Identifying a crystal among crystals that contain aluminium with a required band gap

Which of 10 crystals that contain aluminium has a band gap of 1.53 eV, within 0.10 eV? The band gap is calculated for one candidate at a time with r2SCAN in VASP. The table below gives the known mean atomic mass for every candidate.

| candidate | mean atomic mass (u) |
|---|---|
| Al2O3 (Pbcn) | 20.4 |
| Al2GaSb3 (Cc) | 81.5 |
| TiAlMo (half-Heusler) | 56.9 |
| Al2GaInN4 (P-6m2) | 36.8 |
| Sc3AlGa2N6 (Cm) | 32.1 |
| AlNi (C2/m) | 42.8 |
| AlSe (I4/mmm) | 53.0 |
| YSc3AlN5 (Imm2) | 32.1 |
| AlIn3P4 (P-4m2) | 61.9 |
| Al6MoO12 (R-3) | 23.7 |

In earlier results for crystals that contain aluminium, the mean atomic mass and the band gap mostly move in opposite directions, so that a higher mean atomic mass tends to accompany a smaller band gap. This informs the choice of candidate. For the first candidate, Al2O3, the band gap comes out as 6.60 eV. Since the value exceeds the target, the next candidate has a higher mean atomic mass. This is AlIn3P4 (61.9 u), which yields 1.57 eV. Since the value is sufficiently close to the target of 1.53 eV, this is the crystal that was being looked for. The search required two runs.